The target is a volume per atom of 11.109 Å³ for Si4GeSnN8 (P1), with a tolerance of 0.010 Å³. The setting varied is strain along [100] under uniaxial stress, and each point is calculated with GFN1-xTB in tblite 0.8.0. Runs are restricted to -2.4, -1.2, 0, +1.2 and +2.4 %, with no intermediate settings possible.

A first calculation at -2.4 % returns 10.986 Å³.

Because stretching a crystal usually gives it more volume, a value that is too low points to -1.2 % as the next setting. That run gives 11.049 Å³.

A straight line through the two latest results crosses the target at roughly -0.1 %. With 0 % as the nearest available setting, the run gives 11.111 Å³.

With the result this close to 11.109 Å³, within the tolerance, no further runs are needed. The search took three runs.